Adjusting pressure to reach a target minimum optical phonon frequency for CoSi2 (fluorite)

I want the pressure that brings the minimum optical phonon frequency of CoSi2 (fluorite) to 355.5 cm⁻¹, within 2.0 cm⁻¹, and I find it through r2SCAN calculations in GPAW. The workflow only runs at a fixed set of settings, so I can choose among 0, 5, 10 and 15 GPa and no other values.

The run at 0 GPa comes first and gives 339.6 cm⁻¹. Run one was made at the extreme setting and fell short of the target. With the remaining settings all on one side, 5 GPa came next. Its result was 356.3 cm⁻¹.

This result is close enough to the target of 355.5 cm⁻¹, and I end the search after two runs. If I interpolate between the runs, exactly 355.5 cm⁻¹ corresponds to roughly 4.76 GPa.